Screening crystals of space group P31m for a target elastic constant C12

Which of 12 crystals of space group P31m has an elastic constant C12 of 209.8 GPa, within 8.0 GPa? We calculate the elastic constant C12 one candidate at a time with MACE-MPA-0 in MACE 0.3.16.

Each candidate's volume per atom, taken from earlier calculations, is listed in the table.

<table>
<tr><th>candidate</th><th>volume per atom (Å³)</th></tr>
<tr><td>Na2SO</td><td>17.9</td></tr>
<tr><td>Ti5SiC6</td><td>11.8</td></tr>
<tr><td>Nb5SiC6</td><td>12.8</td></tr>
<tr><td>Zn5CuO6</td><td>12.4</td></tr>
<tr><td>Na2SeO</td><td>20.3</td></tr>
<tr><td>HfAlN</td><td>13.0</td></tr>
<tr><td>In6P5N</td><td>24.3</td></tr>
<tr><td>Na2TeO</td><td>23.4</td></tr>
<tr><td>TaNbN</td><td>13.7</td></tr>
<tr><td>GeSn6C5</td><td>18.1</td></tr>
<tr><td>Cd2BiTe6N</td><td>29.5</td></tr>
<tr><td>NbAlN</td><td>12.2</td></tr>
</table>

Earlier results show that crystals of space group P31m with a larger volume per atom mostly have a lower elastic constant C12. The selection follows this trend.

The calculation begins with In6P5N and yields 59.2 GPa. Too low. A smaller volume per atom is needed, so TaNbN (volume per atom 13.7 Å³) is calculated, giving 206.8 GPa. The search stops here: this is the crystal sought.